At which share of Sb replaced by As does Al2InB3Sb6 (Cm) attain a density of 5.252 g/cm³, within 0.010 g/cm³? The question was addressed by a series of r2SCAN calculations in the unnamed code. Of all conceivable settings, runs are possible only at 0, 16.7, 50, 83.3 and 100 %.

An initial calculation at 50 % resulted in 5.037 g/cm³.

A value below the target was obtained, and one run alone gives no direction, so 0 % was tried next, with the result 5.255 g/cm³.

The target of 5.252 g/cm³ is thereby met within the tolerance, and the search was stopped.

If exactly 5.252 g/cm³ is required, interpolation between the runs gives a setting of about 0.7 %.